Here, 10 crystals that contain gallium are candidates, and the task is to find one whose effective electron mass is 0.41 mₑ, within 0.01 mₑ. Effective electron mass is calculated for each in turn with PBE in CP2K. All calculations start from structures relaxed with PBEsol.

Earlier calculations give the minimum direct gap for each candidate, as listed below.

| candidate | structure | minimum direct gap (eV) |
|---|---|---|
| AlGaIn2S6 | P-6m2 | 0.4 |
| Ga5InN6 | Cm | 1.3 |
| YGaO3 | C2/m | 3.0 |
| ScGa2InO6 | P-3m1 | 2.3 |
| BaHfGa2O6 | I-42m | 2.7 |
| Sc2GaIn3N6 | Cm | 1.4 |
| YSc3Ga2N6 | Cm | 2.0 |
| AlGaIn2Se6 | Cm | 1.2 |
| YGa5N6 | Cm | 1.8 |
| Al2Ga3InN6 | P3m1 | 1.1 |

Among crystals that contain gallium, a larger minimum direct gap has mostly gone with a larger effective electron mass in earlier results. The search uses this as a guide. The first candidate is Al2Ga3InN6, with an effective electron mass of 0.20 mₑ. Too low. Next comes BaHfGa2O6, whose minimum direct gap is larger at 2.7 eV, and it gives 0.41 mₑ. With the target of 0.41 mₑ met within the tolerance, this crystal is the one that was looked for.